Search over biaxial strain in the (0001) plane for a target volume per atom in GaInAsP (R3m)

To find the biaxial strain in the (0001) plane at which the volume per atom of GaInAsP (R3m) comes to 25.6 Å³ within 0.1 Å³, we ran r2SCAN calculations in VASP. Calculations could be set up at 0, +1.2, +2.4 and +3.6 % and at no other settings.

The first run, at 0 %, gave 24.3 Å³.
Because stretching a crystal usually gives it more volume and the last result was too low, the next setting followed directly: +2.4 %. Its run gave 25.2 Å³.
The last two runs, joined by a straight line, pointed to about +3.5 %. The next run was at +3.6 %, the nearest available setting, and gave 25.6 Å³.
This was close enough to 25.6 Å³, which ended the search after three runs.